**Crystals of space group P-3m1 that contain selenium screened for a given mean nearest-neighbour distance**

The mean nearest-neighbour distance was to come to 2.8171 Å, within 0.0100 Å, for one of 11 crystals of space group P-3m1 that contain selenium. The candidates were calculated singly with LDA in Quantum ESPRESSO.

For all candidates the mean atomic mass was known in advance:

| candidate | mean atomic mass (u) |
|---|---|
| MoTeSe | 100.84 |
| ZrSeS | 67.42 |
| Ge3SeS2 | 60.16 |
| Cd3TeSe2 | 103.80 |
| HfTi4Se10 | 77.31 |
| Sn3SeS2 | 83.20 |
| Pb3SeS2 | 127.45 |
| Zr3HfSe8 | 90.33 |
| HfSnSe4 | 102.18 |
| Pb3TeSe2 | 151.19 |
| NbTeSe | 99.83 |

Among crystals of space group P-3m1 that contain selenium, earlier results had shown that the mean nearest-neighbour distance was mostly larger where the mean atomic mass was higher. The candidates were picked with this in mind.

1. For MoTeSe, the first candidate, the mean nearest-neighbour distance came out as 2.5762 Å.
2. This was too low, so a crystal with a higher mean atomic mass came next: Pb3SeS2, whose mean atomic mass was 127.45 u. It gave 2.9391 Å.
3. Since the value exceeded the target, Cd3TeSe2, with its lower mean atomic mass of 103.80 u, was taken next, giving 2.8117 Å.

The crystal sought had been found, after three runs.